### Searching among crystals of three elements for a target density

Out of 9 crystals of three elements, I looked for one with a density of 2.28 g/cm³, within 0.10 g/cm³. Each candidate was calculated in turn using PBE in the unnamed code.

Below is a table of the candidates with their mean atomic mass, which is already known.

\begin{tabular}{lrr}
\hline
candidate & structure & mean atomic mass (u) \\
\hline
Nb3WC4 & P6/mmm & 64 \\
BSi2N & P-3m1 & 20 \\
Zn4SO3 & P-43m & 43 \\
Na3SF & Pm-3m & 24 \\
Al3GaO6 & Cm & 25 \\
GaAsSe3 & R3c & 76 \\
SiHC & P-6m2 & 14 \\
Ca5GeN2 & Cmmm & 38 \\
KSi3I & Pm-3m & 50 \\
\hline
\end{tabular}

Previous results indicate that, for crystals of three elements, those with a higher mean atomic mass tend to have a higher density as well. I used this to select the candidates.

The first candidate is Nb3WC4, and its density comes out as 7.84 g/cm³. The value is above the target, so the next candidate has a lower mean atomic mass. This is BSi2N (20 u), which gives 2.35 g/cm³. Since this is within the tolerance, the search ended here with the crystal that was being looked for, having needed two runs.